Here, 13 crystals that contain palladium are candidates. One of them should have a transverse speed of sound of 1.737 km/s, within 0.050 km/s. The candidates are calculated one by one with PET-OMAD-S, using UPET 0.3.1. The table below gives the known mean atomic mass of every candidate.

```
candidate	structure	mean atomic mass (u)
Zn2PdPt	Pmmm	108.1
PdSb	NiAs type	114.1
YPd2Si2	I4/mmm	71.6
ZrVPd2Si4	Pmmm	58.4
Pd6SiGe2	P-6	90.2
In2Pd	antifluorite	112.0
Pd4Te5Se3	R3	108.4
ZrPdSi	half-Heusler	75.2
ZrPd3	Cu3Au type	102.6
Ca2AgPd2	Immm	80.2
MgPd	P4/mmm	65.4
PdIrO2	R-3m	82.7
AuPdPb4	I422	188.7
```

It has been found for crystals that contain palladium that, where the mean atomic mass is higher, the transverse speed of sound is mostly lower. This guides the search.

The first choice is In2Pd, with a result of 1.526 km/s. Too low a value is found. Next comes ZrPd3, whose mean atomic mass is lower, at 102.6 u. The result is 2.790 km/s. A linear estimate points to a mean atomic mass of about 110.4 u. Among the remaining crystals, Pd4Te5Se3 is closest (108.4 u). For it, 1.715 km/s is found. This is the crystal that was looked for, and the search ends.